Which of 13 crystals that contain selenium has a minimum direct gap of 0.26 eV, within 0.06 eV? We calculate the minimum direct gap of one candidate at a time with HSE03 in VASP 6.6.1. The structures come from an earlier relaxation with PBE+D3(BJ).

For each candidate, the table lists the mean atomic mass, which is known beforehand.

| candidate | mean atomic mass (u) |
|---|---|
| MoSe2 (P6_3/mmc) | 84.63 |
| WMoSe4 (P-6m2) | 99.28 |
| SbAsTeSe2 (R3m) | 96.44 |
| SiSeS (P3m1) | 46.37 |
| In2TeSe (R3m) | 109.05 |
| W2Mo2Se5S3 (P3m1) | 87.55 |
| MoSeS (P-3m1) | 68.99 |
| W2Mo2SeS7 (P3m1) | 71.91 |
| GaIn3Se4 (Pm) | 91.26 |
| BiSb3Te3Se3 (Cm) | 119.40 |
| Hf5Se8S2 (P-3m1) | 105.89 |
| ZrSeS (P3m1) | 67.42 |
| MoSeS (P-6m2) | 68.99 |

For crystals that contain selenium, earlier results link the two properties in opposite directions: where the mean atomic mass is higher, the minimum direct gap is mostly smaller. That pattern steers the search.

For SiSeS, the first candidate, the calculation returns 2.05 eV. To bring the value down, we try Hf5Se8S2, with a mean atomic mass of 105.89 u, which is higher. It returns 1.79 eV. That is too high, so we pick a crystal with a higher mean atomic mass: BiSb3Te3Se3, with 119.40 u. It gives 0.26 eV. This is the crystal the search is after, found after three runs.